## A target maximum atomic spin moment among crystals that contain sulfur

A maximum atomic spin moment of 0.8 μB, within 0.1 μB, is wanted from one of 10 crystals that contain sulfur. Calculations with PBEsol in FLEUR MaX-R8.1 test the candidates one after another. PBE was used for the relaxation that preceded these calculations.

From earlier calculations, the candidates have these densities of states near the Fermi level:

<table>
<tr><th>candidate</th><th>structure</th><th>DOS within 0.2 eV of the Fermi level (states/eV per atom)</th></tr>
<tr><td>TiCrS2</td><td>P-3m1</td><td>0.790</td></tr>
<tr><td>VSi2BiS2</td><td>P4mm</td><td>0.544</td></tr>
<tr><td>ErS</td><td>rock salt</td><td>7.492</td></tr>
<tr><td>V2SeS</td><td>P-6m2</td><td>0.866</td></tr>
<tr><td>VTl2CS</td><td>P-6m2</td><td>0.586</td></tr>
<tr><td>ErS</td><td>NiAs type</td><td>7.734</td></tr>
<tr><td>HoS</td><td>rock salt</td><td>8.094</td></tr>
<tr><td>NiS</td><td>rock salt</td><td>0.710</td></tr>
<tr><td>Co2SO</td><td>R-3m</td><td>1.785</td></tr>
<tr><td>TbS</td><td>rock salt</td><td>4.807</td></tr>
</table>

A guide for crystals that contain sulfur: when the density of states near the Fermi level is higher, the maximum atomic spin moment is mostly larger. Earlier results show this. The first candidate is ErS (rock salt). Its maximum atomic spin moment comes out as 2.3 μB. The value is too high. Next comes TbS, whose density of states near the Fermi level is lower, at 4.807 states/eV per atom. It gives 5.7 μB. TbS breaks the rule, since its result moved away from the target. The density of states near the Fermi level alone does not decide. We continue. Since the value is too high, the next candidate has a lower density of states near the Fermi level. That is VSi2BiS2, with 0.544 states/eV per atom. Its result is 0.8 μB. So this crystal is the one. The search took three runs.